# Screening crystals of three elements for a set Debye temperature

The task: find, among 9 crystals of three elements, a crystal whose Debye temperature comes within 10.0 K of 311.2 K. MACE 0.3.16 computes one candidate after the other with MACE-MPA-0.

Below, each candidate appears with its known mean atomic mass.

| candidate | mean atomic mass (u) |
|---|---|
| LiTaO3 (Cmcm) | 47 |
| TiSiO4 (I-4m2) | 23 |
| TiNbP2 (Imm2) | 51 |
| HfSiS4 (I4_1/amd) | 56 |
| GaInO3 (R3c) | 47 |
| Ti3AlCo4 (Im-3m) | 51 |
| Mg3CdO4 (Amm2) | 31 |
| Nb2Cd3Bi4 (P-43m) | 151 |
| Ga2SbAs (P-4m2) | 84 |

Earlier results for crystals of three elements show that those with a higher mean atomic mass mostly have a lower Debye temperature. This trend guides the choice of candidates.

1. The first candidate is Nb2Cd3Bi4, and its Debye temperature comes out at 107.9 K.
2. The result falls short. The next candidate, Ga2SbAs, has a lower mean atomic mass of 84 u and yields 254.1 K.
3. On a straight line, the target sits at a mean atomic mass around 58 u. We pick HfSiS4, whose mean atomic mass of 56 u comes closest, and obtain 316.5 K.

The result meets the target of 311.2 K, so this crystal is the answer.